Exercise: at which share of S replaced by Se does the lattice parameter a of HgS (Pnma) reach 7.470 Å, within 0.020 Å? We answer this with calculations using PET-OMat-S+D3(BJ) in UPET 0.3.1. The allowed settings are 0, 25, 50, 75 and 100 %. We cannot run a calculation at any other setting.

Start with 0 %. The calculation returns 7.297 Å. Since the first run sits at the end of the range and gives a value that is too low, only one direction is open. We try 50 %. This gives 7.460 Å. This meets the target of 7.470 Å within the tolerance. The search took two runs.